## A target maximum zone-centre phonon frequency without LO shift among crystals that contain silicon

This section looks for a crystal among 11 crystals that contain silicon whose maximum zone-centre phonon frequency without LO shift is 556.3 cm⁻¹, within 30.0 cm⁻¹. Candidates are calculated one after another with MACE-MPA-0+D3(BJ) in MACE.

Each candidate's mean nearest-neighbour distance comes from earlier calculations and is shown in the following table.

```
candidate	mean nearest-neighbour distance (Å)
Au2HgSiTe4 (I-42m)	2.63
MgAl2SiO6 (P-6m2)	1.80
Ba2SiGeN4 (I-4)	2.03
Si3Ge6SnPb2 (P31m)	2.50
Cd2SiGeN4 (I-4)	1.90
Ba2TiSiO6 (Fm-3m)	2.06
Lu2Si2O7 (P2_1/m)	1.72
LuInSi2O7 (C2)	1.73
Si2CO6 (C2)	1.49
Hf2SiPbO8 (I-4m2)	1.88
Si3SnO8 (P3m1)	1.63
```

Within crystals that contain silicon, earlier results point to a lower maximum zone-centre phonon frequency without LO shift for those with a larger mean nearest-neighbour distance, in most cases. This serves as a guide in the search. For Cd2SiGeN4, the first candidate, the result is 798.8 cm⁻¹. Too high. The search turns to Ba2TiSiO6, whose mean nearest-neighbour distance of 2.06 Å is larger, and finds 677.7 cm⁻¹. That is too high, so a crystal with a larger mean nearest-neighbour distance comes next: Si3Ge6SnPb2, with 2.50 Å. It gives 318.1 cm⁻¹. No crystal was found. The search rule, together with the values computed so far, places the wanted mean nearest-neighbour distance between 2.06 Å and 2.50 Å. None of the candidates not yet computed lies in this window. For reference, the nearest result was that of Ba2TiSiO6: 677.7 cm⁻¹.